### Finding the share of Se replaced by S that gives ZnSe (zinc blende) a target band gap

Question: at which share of Se replaced by S does the band gap of ZnSe (zinc blende) reach 1.39 eV, within 0.03 eV? We answer it with calculations using PBE in GPAW. The available settings are 0, 25, 50, 75 and 100 %. There are no runs at any other setting.

We start at 75 %. That gives 1.74 eV. That is too high, and one run does not tell us which way to go. So a second run at 25 %: it gives 1.33 eV. Between 25 % and 75 % the result crosses the target. So 50 % next, giving 1.49 eV. So the target of 1.39 eV is bracketed by the neighbours 25 % and 50 %, yet both fall outside the tolerance. That ends the search with no setting found. 25 % is closest, giving 1.33 eV. On a straight line between the two, the target would sit at about 34 %.